This section seeks the strain along [001] under uniaxial stress that brings the uniaxial stress of ZrTi3O8 (P2) to 2.182 GPa within 0.500 GPa, using a series of rigid-ion Morse calculations in LAMMPS 22 Jul 2025. The set of settings at which calculations were possible is limited to -1.6, -0.8, +0.8 and +1.6 %.

At +1.6 %, the initial run yields 4.757 GPa.
At this stage the result is too high. It is known that more stretching needs more tensile stress, and the search therefore moves to -0.8 %. This setting gives -2.531 GPa.
A straight line through the last two results reaches the target at about +0.75 %. The nearest available setting is +0.8 %, which gives 2.398 GPa.
With this result inside the tolerance, the search is complete after three runs.

The following table gathers the runs described in this section, listed in the order in which they were performed.

```
strain (%)  uniaxial stress (GPa)
1.6                         4.757
-0.8                       -2.531
0.8                         2.398
```